We look among 12 crystals of two elements for a density of 6.8 g/cm³, within 0.2 g/cm³. The density is computed for a single candidate at a time, using PET-OMat-S+D3(BJ) in UPET.

For each candidate, the table shows its known mean atomic mass.

| candidate | mean atomic mass (u) |
|---|---|
| ZnSe (wurtzite) | 72 |
| BiCl3 (C2/m) | 79 |
| CS2 (rutile) | 25 |
| YF3 (P-3m1) | 36 |
| Bi2Te3 (C2/m) | 160 |
| GaP (zinc blende) | 50 |
| Sb2Te3 (C2/m) | 125 |
| As2Te3 (C2/m) | 107 |
| YN (rock salt) | 51 |
| GaSe (P6_3/mmc) | 74 |
| NaCl (P6_3/mmc) | 29 |
| SrCl2 (Pnnm) | 53 |

For crystals of two elements, earlier results point one way. When the mean atomic mass is higher, the density is mostly higher too. That helps decide which candidate to try.

The first candidate is GaP. Its density comes out at 4.1 g/cm³.

The result is below the target. We turn to a crystal with a higher mean atomic mass: As2Te3, at 107 u. Its result is 6.4 g/cm³.

Fitting a straight line to the last two results gives a mean atomic mass of about 117 u. So Sb2Te3 is next, at 125 u. Its result is 6.7 g/cm³.

So the search has found its crystal. It took three runs.